Finding a crystal with a wanted maximum zone-centre phonon frequency without LO shift among crystals of space group R3m

Among 13 crystals of space group R3m, I looked for one with a maximum zone-centre phonon frequency without LO shift of 633 cm⁻¹, within 20 cm⁻¹, calculating the maximum zone-centre phonon frequency without LO shift with PET-MAD-S 1.6 in UPET 0.3.1 for one candidate at a time. The following table gives the bulk modulus of the candidates, taken from earlier calculations.

```
candidate   bulk modulus (GPa)
ScInN2                   135.2
AlSbPN                    78.7
GaIn4Sb2P3                53.8
ZnCdTe2                   41.9
MgZn4SeS4                 68.1
InCuSe2                   55.0
Si5Ge2C3                 132.1
BaSrBrN                   43.0
Al2InBAs4                 71.1
Al7Sb2As4P                63.3
ZrTa4W3C8                275.7
Cu2PBr                    59.5
NbMoSiC                  220.1
```

In earlier results for crystals of space group R3m, the bulk moduli and maximum zone-centre phonon frequencies without LO shift mostly rise together, a higher bulk modulus going with a higher maximum zone-centre phonon frequency without LO shift. I used this when choosing among the candidates.

The search began with Al7Sb2As4P, which gave 433 cm⁻¹. To bring the value up, the next crystal needed a higher bulk modulus. I took ScInN2, with 135.2 GPa, and the result was 578 cm⁻¹. This value is too low. A higher bulk modulus was called for, so I chose NbMoSiC, at 220.1 GPa, which gave 625 cm⁻¹. The search can stop here, as this crystal matches the target value, 633 cm⁻¹.